# Tuning the formation energy of Ga2TeSe2 (I4_1md) by share of Se replaced by S

This search varies the share of Se replaced by S for Ga2TeSe2 (I4_1md). The target is a formation energy of -0.6541 eV/atom, give or take 0.0050 eV/atom. The calculations use r2SCAN in the unnamed plane-wave code. Runs are possible only at 0, 25, 50, 75 and 100 %.

We start at 100 %. The result is -0.7143 eV/atom. The first run at an extreme setting gave a value that was too low. This leaves settings on one side only. We therefore try 50 %. The result is -0.6677 eV/atom. A linear estimate from the last two runs points to about 35 %. We run at 25 %, the closest setting available. The result is -0.6446 eV/atom. Neither 25 % nor 50 % gives a result within the tolerance. Their results lie on either side of -0.6541 eV/atom. Of the two, 25 % comes closer, with -0.6446 eV/atom. A straight line through both results meets the target at about 35 %.

The table below lists all runs in the order they were made.

```
share replaced (%)  formation energy (eV/atom)
100                                    -0.7143
50                                     -0.6677
25                                     -0.6446
```